Setting the density of Ta2O5 (Cmmm) by biaxial strain in the (100) plane

This section determines the biaxial strain in the (100) plane at which Ta2O5 (Cmmm) has a density of 7.603 g/cm³, within 0.010 g/cm³, using optB88-vdW in CP2K. Runs are restricted to -1, 0, +1 and +2 %, and no intermediate settings can be computed.

The first run, at +1 %, gives 7.493 g/cm³. It is known that stretching a crystal usually lowers its density. As the current value is too low, the next setting is −1 %, and it gives 7.698 g/cm³. From a linear estimate through the last two runs, the target lies at about −0.1 %. The closest setting, 0 %, gives 7.598 g/cm³. With this, the search is complete after three runs.

In the table that follows, each run is given in the order in which it was performed.

```
strain (%)  density (g/cm³)
1                     7.493
−1                    7.698
0                     7.598
```